### The minimum direct gap of crystals of space group R3: finding a match to a target

Which of 13 crystals of space group R3 has a minimum direct gap of 3.6 eV, within 0.1 eV? The minimum direct gap is calculated with PBE in GPAW, one candidate at a time.

Known values of mean atomic mass for the candidates:

```
candidate  mean atomic mass (u)
BaHfAl2O6                 46.58
Si3Sn                     50.74
Al2GaInS6                 43.09
Al2GeSnO6                 34.13
K3SI                      55.25
HfSi5C6                   32.58
NaLiNbPS6                 34.62
BaCdSn2O6                 58.32
Al5GaN6                   24.06
MgZr2ZnO6                 36.81
TaNbH2O6                  37.19
MgSi2GeO6                 24.91
AlB5N6                    13.76
```

In earlier results for crystals of space group R3, mean atomic mass and minimum direct gap mostly move in opposite directions, a higher mean atomic mass coming with lower values of minimum direct gap. The next candidate is chosen accordingly.

Calculated first, Al2GaInS6 gives 1.5 eV. Too low. Moving to a lower mean atomic mass, the next candidate is Al5GaN6 (24.06 u), which yields 3.6 eV. The search therefore ends here with the crystal sought.